**Ga2InAs2P (Imm2): finding the share of As replaced by Sb that gives the wanted lattice parameter a**

For Ga2InAs2P (Imm2), which share of As replaced by Sb gives a lattice parameter a of 7.09 Å? A result within 0.02 Å counts. We find out with PET-OMAD-S in UPET 0.3.1. Only a fixed set of settings can be run: 0, 25, 50, 75 and 100 %.

Our first setting is 50 %. It gives 7.22 Å. Too high. We do not yet know which way the setting should move. A second run at 0 % gives 7.03 Å. From the last two runs, a linear estimate puts the target at about 16 %. We take 25 %, the closest available. It gives 7.12 Å. The target of 7.09 Å is bracketed by 0 % and 25 %, which are neighbouring settings. Both results still fall outside the tolerance. We report 25 % as the closest, with 7.12 Å. If we draw a straight line between the two results, the target sits at about 17 %.